Aim: find the pressure at which InCu3Ag2Sn2 (Pm) has a mean nearest-neighbour distance of 2.617 Å, within 0.001 Å, using PET-OMAD-S in UPET. Settings are limited to 0, 1.5, 3 and 4.5 GPa.

At 0 GPa, the first run gives 2.641 Å. Because pressure usually brings the atoms closer together, a value that is too high points to 3 GPa as the next setting. It gives 2.625 Å. Drawing a straight line through the last two results puts the target near 4.5 GPa. The closest available setting is 4.5 GPa, which gives 2.617 Å. With this result inside the tolerance, the search is complete.

The runs described above are listed below in the order they were made.

\begin{tabular}{lr}
\hline
pressure (GPa) & mean nearest-neighbour distance (Å) \\
\hline
0 & 2.641 \\
3 & 2.625 \\
4.5 & 2.617 \\
\hline
\end{tabular}